This search looks for the strain along [1-100] under uniaxial stress at which the volume per atom of NbRu3O8 (R-3) equals 9.87 Å³, with a tolerance of 0.01 Å³. The calculations are done with PBE in VASP. Calculations are available only at -3.6, -2.4, -1.2 and 0 %.

The search begins at -2.4 %, which gives 9.92 Å³. So far the result is too high. It is known that stretching a crystal usually gives it more volume. The search therefore moves to -3.6 %, which gives 9.88 Å³. This is within the tolerance, and the search ends.